To identify a crystal with a density of states near the Fermi level of 0.54 states/eV per atom (tolerance 0.02 states/eV per atom) among 8 crystals of space group Immm, SCAN+rVV10 calculations were run in VASP 6.6.1 for one candidate at a time. All crystal structures had been relaxed with r2SCAN before these calculations. The search was guided by the known mean atomic mass of each candidate, given in the table below.

```
candidate,mean atomic mass (u)
Pd2Mo,102.9
Sr3Mn2O5,45.3
Sr3Cu2O5,47.0
NbPd2,101.9
In3SbTe2,120.2
Ba2CuO3,64.4
TiPd2,86.9
TaPd2,131.3
```

The choice was guided by earlier results for crystals of space group Immm, in which a higher mean atomic mass mostly went with a higher density of states near the Fermi level.

A first calculation for In3SbTe2 yielded a density of states near the Fermi level of 0.29 states/eV per atom. The next candidate, TaPd2, was chosen for its higher mean atomic mass of 131.3 u, because the previous value was too low. It gave 0.55 states/eV per atom. This matched the target of 0.54 states/eV per atom within the tolerance, so this crystal was the one being looked for.